Our question is at what share of Sn replaced by Ge the lattice parameter a of HfSn3O8 (P2/m) reaches 4.6228 Å, allowing a tolerance of 0.0100 Å. To answer it, we run calculations with PBEsol in VASP. Only 0, 33.3, 66.7 and 100 % are available as settings for the runs, and any answer must be chosen from among them.

We begin with a first run at 100 %, which gives 4.5207 Å. Since the first run sat at the edge of the available settings and its value was too low, all remaining candidates lie on one side. Of these, 33.3 % comes next, and it gives 4.6911 Å. A linear estimate from the last two runs points to roughly 60 %. The nearest setting we can use is 66.7 %, which gives 4.6228 Å. The result lies within the tolerance, which means the search is finished. Reaching 4.6228 Å took three runs.